Here's a search for the strain along [111] under uniaxial stress at which CeO2 (fluorite) has a minimum direct gap of 1.67 eV (tolerance 0.01 eV). All runs are optB88-vdW, done in CP2K. For the geometries, I used structures that had already been relaxed with PBEsol, a different method. We can only run at -2, -1, 0, +1 and +2 %, which means the closest match among those is the best we can report.

The first run, at 0 %, gives 1.74 eV. The value is above the target, but a single run doesn't show the direction. A second run at +2 % gives 1.67 eV. This one is inside the tolerance, which ends the search.